# Finding the strain along [001] under uniaxial stress that gives IrO2 (rutile) a target transverse strain

The goal is a transverse strain of −0.319 %, within 0.070 %, for IrO2 (rutile), and the setting we vary is the strain along [001] under uniaxial stress. All runs use SCAN in VASP. Only the settings -2, -1, +1 and +2 % are available for runs, so the search is limited to these.

The first run, at −1 %, gives 0.339 %. Our current value is too high. Physics points the way here: a crystal that is stretched in one direction usually shrinks across it. Following that, we moved to +2 % and obtained −0.651 %. From a straight line through the previous two points, the target should lie at roughly +1.0 %. Running at the nearest setting, +1 %, gives −0.345 %. That is close enough to the target of −0.319 %, and no further runs are needed.